## On the pressure required for a target elastic constant C33 in MoSi2 (I4/mmm)

This section determines the pressure at which the elastic constant C33 of MoSi2 (I4/mmm) reaches 588.67 GPa, within 6.00 GPa. The answer is obtained from PET-OMAD-S calculations in UPET. The available runs are restricted to the settings 0, 5, 10 and 15 GPa.

The initial run is made at 10 GPa and gives 550.76 GPa. This is below the target, and a single run does not show in which direction to move. A second run is therefore made at 0 GPa. It gives 473.42 GPa. A straight line through the last two runs reaches the target at about 14.9 GPa. The nearest available setting is 15 GPa, which gives 589.40 GPa. The result agrees with the target of 588.67 GPa within the tolerance, so no further run is needed.